**Search over biaxial strain in the (10-10) plane for a set density of CrRe2 (P-3m1)**

Question: at which biaxial strain in the (10-10) plane does the density of CrRe2 (P-3m1) reach 16.932 g/cm³, within 0.040 g/cm³? Calculations with PBEsol in SIESTA are used to find out. The available settings are -2.4, -1.2, 0, +1.2 and +2.4 %, and no others can be run.

The first setting tried is 0 %, which gives 17.132 g/cm³.
Stretching a crystal usually lowers its density. With the value too high, that points to +2.4 % as the next setting. Result: 16.717 g/cm³.
The last two runs, joined by a straight line, put the target near +1.2 %. Next is +1.2 %, the nearest available, with 16.914 g/cm³.
That is within the tolerance of the target, so the search stops here.